Using PBE in CP2K 2026.2, we search for the thickness of a film with (001) faces that gives PbCO3 (Pnma) a mean nearest-neighbour distance of 1.5266 Å, within 0.0010 Å. Calculations were possible only at 4.3, 8.6, 12.8 and 17.1 Å.

The search begins at 17.1 Å, with a result of 1.5542 Å.

With the first run at an extreme setting and its value too high, every remaining setting lies on one side of it. Of these, we take 8.6 Å next, and it gives 1.5453 Å.

The last step went the right way but not far enough, so we go further, to 4.3 Å. It gives 1.5265 Å.

That is close enough to the target of 1.5266 Å, and the search stops after three runs.